Finding the strain along [0001] under uniaxial stress at which NbB2 (P6/mmm) reaches a target uniaxial stress

At which strain along [0001] under uniaxial stress does the uniaxial stress of NbB2 (P6/mmm) reach -3.6 GPa, within 0.4 GPa? I answer this with WC calculations in Quantum ESPRESSO. The settings I can compute are limited to -1, -0.5, +0.5 and +1 %.

I start at +0.5 % and obtain 1.9 GPa. So far the result is too high. Because more stretching needs more tensile stress, the next run used -0.5 %. It gives -1.8 GPa. A straight line through the last two runs reaches the target at about -0.99 %. The nearest available setting is -1 %, which gives -3.6 GPa. It matches the target of -3.6 GPa within the tolerance. Search complete.